The question here is which biaxial strain in the (001) plane brings the volume per atom of MnCoNi6 (P4/mmm) to 10.482 Å³ within 0.020 Å³. It is answered with PBEsol calculations in Quantum ESPRESSO. The choice is limited to -1.6, -0.8, 0, +0.8 and +1.6 %, because runs were possible only at these settings.

The first run, at 0 %, gives 10.644 Å³. Up to this point the value was too high. It is known that stretching a crystal usually gives it more volume, so the search moved to -1.6 % and obtained 10.483 Å³. The difference from the target is within the tolerance, and the search was complete after two runs.